A search among crystals that contain calcium for a chosen effective hole mass

Using PBE in GPAW, I calculated the effective hole mass for one candidate at a time, to find which of 14 crystals that contain calcium reaches 1.23 mₑ within 0.09 mₑ.

The table below lists the band gap of each candidate, as known from earlier calculations.

```
candidate    structure  band gap (eV)
CaCdC2O6           R-3            3.4
BaCaO2           P-6m2            2.6
CaPbO2           P-6m2            1.5
CaBr2           rutile            4.4
CaPbB4C4          I422            0.3
CaPb3Se4         Pm-3m            0.4
CaY2Se4         spinel            2.2
Ca2WMoO8           I-4            3.6
Ca2TaAlO6       P4/mmm            1.7
CaHfAl2O6          R32            3.8
Ca2Mg4Bi3As         Cm            0.5
Na3CaYSe4        P-43m            2.5
CaSc2SnO6          R-3            3.9
NaCaIn3P4        P-43m            0.5
```

The search was guided by a trend seen in earlier results for crystals that contain calcium, namely that a larger band gap mostly comes with a larger effective hole mass.

The first candidate was Ca2Mg4Bi3As, for which the effective hole mass came out as 0.12 mₑ. To bring the value up, the next crystal needed a larger band gap. I took Na3CaYSe4, with 2.5 eV, and the result was 1.21 mₑ. That result identifies the crystal I was looking for, and no further candidates were examined.